Among 14 crystals that contain sulfur, a crystal with a mean nearest-neighbour distance of 2.594 Å within 0.010 Å is sought. The candidates are calculated one after another with LDA in VASP.

The table below lists the known mean atomic mass of each candidate.

| candidate | structure | mean atomic mass (u) |
|---|---|---|
| MgZn4PbS6 | R3m | 57 |
| MnS2 | Pa-3 | 40 |
| GaGeSbS4 | I-4m2 | 56 |
| Ga4TeSe2S | P3m1 | 75 |
| MgZnCd4Se3S3 | Pm | 73 |
| Zn2Cd2SeS3 | Pmm2 | 66 |
| Cs2Cd3SN2 | P6/mmm | 83 |
| CaZnSeS | P3m1 | 54 |
| Ru2AsS | Pmm2 | 77 |
| PbS | rock salt | 120 |
| Ge2Sb2Se3S2 | Cm | 77 |
| Sn2SeS3 | Pm | 69 |
| Zn5Cd3S8 | Pm | 58 |
| Ta3SnS6 | P6_3/mcm | 85 |

In earlier results for crystals that contain sulfur, crystals with a higher mean atomic mass were mostly found to have a larger mean nearest-neighbour distance, and this was taken into account in choosing the next candidate.

For CaZnSeS, the first crystal calculated, the mean nearest-neighbour distance comes out as 2.455 Å. The result lies below the target. Accordingly, Sn2SeS3, whose mean atomic mass of 69 u is higher, is calculated next and gives 2.588 Å. This crystal is therefore the one that was sought, and the search was concluded after two runs.